### Picking one of the crystals of four elements by its band gap

The task is to find which of 10 crystals of four elements has a band gap of 1.34 eV, within 0.20 eV. The band gap is calculated one candidate at a time with PBE0 in VASP. For the crystal structures, a relaxation with another method, PBE, was done first. The mean atomic mass of every candidate was known beforehand. Here it is:

| candidate | structure | mean atomic mass (u) |
|---|---|---|
| Ba3MgNb2O9 | P-3m1 | 51.07 |
| YScInN3 | Imm2 | 48.45 |
| Na3TaH6O7 | R3 | 21.64 |
| Al3Ga2InN6 | P3m1 | 34.94 |
| LuScTa2O8 | P2 | 59.15 |
| Ga6SbAsP4 | Cm | 61.58 |
| SrLi3GaTe4 | P-43m | 76.51 |
| Hf2TiGeO8 | P2 | 50.46 |
| La2SbBrF2 | P4mm | 86.25 |
| Na3VH6O7 | R3 | 14.00 |

A helpful pattern from earlier work on crystals of four elements is that those with a higher mean atomic mass mostly have a smaller band gap. We can use that to decide which candidate to try.

The search begins with Al3Ga2InN6. Its band gap is 3.12 eV. That is too high, so the next candidate should have a higher mean atomic mass: Ba3MgNb2O9, with a mean atomic mass of 51.07 u. It gives 4.91 eV. Against expectation, the result for Ba3MgNb2O9 is further from the target. The mean atomic mass is evidently not the whole story, so the search continues. To lower the result, a candidate with a higher mean atomic mass is needed. La2SbBrF2, at 86.25 u, gives 1.30 eV. This is close enough to the target of 1.34 eV, so the search ends here, after three runs.